To find the share of Mg replaced by Ag that gives LaMg3 (Fm-3m) an elastic constant C11 of 56.0 GPa (within 3.0 GPa), we ran a series of PET-OMAD-S calculations in UPET 0.3.1. Keep in mind that the calculations are available at 0, 33.3, 66.7 and 100 % and at no other settings.

We start at 100 %. This gives 63.1 GPa. Starting from an extreme setting, the first result was too high. Settings on that side are exhausted by definition, so we move inward to 66.7 %. The result there is 62.8 GPa. Since the last step moved toward the target without reaching it, we go further, to 0 %, and obtain 45.6 GPa. Drawing a straight line through the last two results, the target falls at about 40 %. The nearest setting we can use is 33.3 %. It gives 50.2 GPa. Neither 33.3 % nor 66.7 % gives a result within the tolerance, although the target of 56.0 GPa falls between them and no setting lies in between. The nearer one is 33.3 %, with 50.2 GPa. Linear interpolation suggests the target would be reached at about 49 %.